Tuning the minimum optical phonon frequency of ZrCl (single layer) by biaxial strain in its plane

The biaxial strain in its plane that brings the minimum optical phonon frequency of ZrCl (single layer) to 83.27 cm⁻¹ ± 0.60 cm⁻¹ is sought, using PBEsol in Quantum ESPRESSO 7.5. Calculations can be set up at -0.8, 0, +0.8 and +1.6 % and at no other settings.

Run 1 is at 0 %: 78.89 cm⁻¹.
This is too low, and one run does not show which direction raises it. A second run at +1.6 % gives 86.04 cm⁻¹.
A straight line through the last two runs reaches the target near +0.98 %. The nearest available setting, +0.8 %, gives 82.97 cm⁻¹.
With this result inside the tolerance, the search ends. It took three runs.

The following table summarizes each run in the sequence in which it was carried out.

\begin{tabular}{lr}
\hline
strain (\%) & min. optical phonon at Γ (cm⁻¹) \\
\hline
0 & 78.89 \\
1.6 & 86.04 \\
0.8 & 82.97 \\
\hline
\end{tabular}